Locating the share of In replaced by Al at which In6WO12 (R-3) attains a required lattice parameter a

To identify the share of In replaced by Al giving a lattice parameter a of 8.696 Å (tolerance 0.050 Å) for In6WO12 (R-3), we performed PBE calculations in VASP at several settings. Runs are available at 0, 50, 83.3 and 100 % and at no other settings.

Starting at 50 %, we obtain 9.376 Å. The value exceeds the target. To establish the direction of change, we ran a second calculation at 83.3 %, which yields 8.997 Å.

The last step went in the right direction but not far enough, so the next run was made further on, at 100 %. It gives 8.689 Å. This lies within the tolerance, and the search ends here.

A full record of the runs, in the order in which they were made, is given below.

\begin{tabular}{lr}
\hline
share replaced (\%) & a (Å) \\
\hline
50 & 9.376 \\
83.3 & 8.997 \\
100 & 8.689 \\
\hline
\end{tabular}